Question: which of the 11 crystals that contain gallium has a minimum optical phonon frequency of 39 cm⁻¹, within 3 cm⁻¹? The minimum optical phonon frequency is calculated with PET-MAD-S 1.6+D3(BJ) in UPET, one candidate at a time.

For each candidate, the volume per atom is already available from earlier calculations:

```
candidate          volume per atom (Å³)
Ga4TeSe3 (P3m1)                   25.82
AlGaSbAs (R3m)                    25.43
AlGaIn2Sb4 (Cm)                   31.43
Ga3In3Sb2As4 (Cm)                 27.13
Sc3Ga3WO12 (R3)                   10.76
Al4GaN5 (R3m)                     10.53
Al3Ga5Te8 (P3m1)                  30.52
AlGa4As5 (I-4)                    22.47
Ga3In2Sb5 (I-4m2)                 30.77
Ga5InTe6 (Cm)                     31.14
AlGa3TlSb5 (R3m)                  30.15
```

Among crystals that contain gallium, a larger volume per atom has mostly gone with a lower minimum optical phonon frequency in earlier results. The choice of candidate follows this trend. For Ga5InTe6, the first candidate, the minimum optical phonon frequency is 43 cm⁻¹. Too high. Next candidate, larger in volume per atom: AlGaIn2Sb4 (31.43 Å³), with 37 cm⁻¹. 37 cm⁻¹ for AlGaIn2Sb4 is within the tolerance. Search finished after two runs.